**Worked example: searching crystals of space group C222 that contain selenium for a target volume per atom**

Our goal is a crystal with a volume per atom of 31.9 Å³, allowing 0.4 Å³ either way. There are 12 crystals of space group C222 that contain selenium to choose from, and each calculation, done with r2SCAN in VASP 6.6.1, covers one of them. We already know the mean atomic mass of every candidate, as listed below.

\begin{tabular}{lr}
\hline
candidate & mean atomic mass (u) \\
\hline
Zn3Te2Se & 88.39 \\
ZnCd3PbTe4Se & 119.92 \\
Mg3Te2Se & 67.85 \\
Cd2TeSe & 107.85 \\
In4Cu2AsPSe4 & 84.01 \\
ZrHfGe2Se8 & 87.23 \\
Ga4Cu2AsPSe4 & 68.98 \\
Al4Cu2AsPSe4 & 54.73 \\
Cd6Te4SeS & 107.99 \\
Ge2BiSb3Se8 & 96.52 \\
ZrHfTi2Se8 & 83.10 \\
ZnCd3HgTe4Se & 119.26 \\
\hline
\end{tabular}

This trend holds for crystals of space group C222 that contain selenium in earlier results: a higher mean atomic mass mostly comes with a larger volume per atom. It helps us decide which candidate to try.

We start with Mg3Te2Se, which gives 27.6 Å³. Being below the target, the result points to a higher mean atomic mass. For Zn3Te2Se (mean atomic mass 88.39 u), the calculation gave 24.1 Å³. Contrary to what we expected, Zn3Te2Se is further from the target. Clearly, more than the mean atomic mass matters. Since the result is too low, ZnCd3PbTe4Se comes next. Its mean atomic mass of 119.92 u is higher. The calculation gives 34.7 Å³. From the last two results, a straight line points to a mean atomic mass of about 111.59 u. Among those left, Cd6Te4SeS is closest with 107.99 u. The calculation gives 32.4 Å³. Drawing a straight line through the last two points, we expect the target near a mean atomic mass of 105.40 u. The closest candidate left is Cd2TeSe, at 107.85 u. Its result is 31.9 Å³. That matches the target of 31.9 Å³, so the search ends with this crystal.